The search covers 12 crystals of space group P4/mmm that contain platinum. The goal is a density of 14.902 g/cm³ within 0.400 g/cm³, calculated for each candidate in turn with PET-MAD-S 1.6 in UPET. You start from the known mean atomic masses of the candidates, listed below.

```
candidate   mean atomic mass (u)
Hg3PtTeSe3                   145
TlPt5Pb                      198
CdPt                         154
K2PtBr4                       85
Al4Ni3Pt                      60
InPt5Pb                      185
PtGe3TeSe3                    97
Al2PtRh                       88
PdPt                         151
NbPtRh2                      123
NbCu2Pt                      104
Pt5Rh                        180
```

For crystals of space group P4/mmm that contain platinum, previous calculations show that mean atomic mass and density mostly rise together. A higher mean atomic mass thus points to a higher density, and we choose accordingly. First you compute InPt5Pb and get 16.968 g/cm³. The value is too high. Next is CdPt, whose mean atomic mass of 154 u is lower, and the result is 14.963 g/cm³. That matches the target of 14.902 g/cm³, and the search ends after two runs.